**Which of the crystals that contain silver meets a transverse speed of sound target**

Aim: among 17 crystals that contain silver, find one with a transverse speed of sound of 1.37 km/s, within 0.05 km/s. Candidates are calculated one by one with SevenNet-l3i5+D3(BJ) in SevenNet 0.13.0. Each candidate's mean atomic mass is already available:

```
candidate    structure  mean atomic mass (u)
LaAgTeO           P3m1                  97.6
K2AgAuO4           P-1                  55.9
Zn2AlAgS2O2       Fmm2                  45.2
CdAg2GeSe4       I-42m                  89.6
InCdAgSe3           Cc                  95.3
AlAgS2           I-42d                  49.7
AgGaS2           I-42d                  60.4
LaAgSeO           P3m1                  85.4
Ag2C2SN2O           Pm                  39.5
Cr2CuAgO4         C2/m                  42.4
Zn2AlAgS4        I-42m                  49.2
AgInTe2          I-42d                 119.5
AlGaAg2S4          I-4                  55.1
Zn2AlAgO4        I-42m                  41.2
Na3Ag2Cl5         C2/m                  46.2
LiTaNbAgO6          R3                  48.5
GaAgTe2          I-42d                 108.2
```

Among crystals that contain silver, those with a higher mean atomic mass have mostly had a lower transverse speed of sound in earlier results. The choice follows this trend.

First candidate: Na3Ag2Cl5, with a transverse speed of sound of 1.83 km/s. The result is too high. The next candidate is LaAgSeO, with a higher mean atomic mass of 85.4 u. It gives 1.38 km/s. That matches the target within tolerance. The search ends with this crystal.